Using PBEsol in VASP 6.6.1, we calculate the effective electron mass of 11 crystals that contain sulfur, one at a time, until we find one at 0.75 mₑ within 0.03 mₑ. Earlier calculations provide the minimum direct gap of every candidate, as listed here.

```
candidate  structure  minimum direct gap (eV)
Mg3CdS4        P-43m                      2.6
Na5LiS6         Amm2                      1.6
MgZnHg2S4       P3m1                      0.2
Cu8SeSO2       F-43m                      1.2
K3SbS3           R3c                      2.6
Zn4SeS3         P3m1                      1.6
CsNa2CuS2       P4mm                      0.6
Pb3Te2S        P-3m1                      0.5
PbSO4         Pmn2_1                      4.2
RbLiS         P4/nmm                      2.9
GaInHgS4        Aem2                      0.8
```

We can use what earlier results tell us about crystals that contain sulfur. In these, the ones with a larger minimum direct gap mostly also have a larger effective electron mass, and this steers the search. We begin with Pb3Te2S, which gives 0.12 mₑ. The result is below the target. We therefore move to a larger minimum direct gap and try RbLiS (2.9 eV), which gives 0.32 mₑ. The value lies below the target, so we turn to PbSO4, whose minimum direct gap of 4.2 eV is larger. It comes out at 0.77 mₑ. That does it: PbSO4 gives 0.77 mₑ, close enough to 0.75 mₑ, and we needed three runs.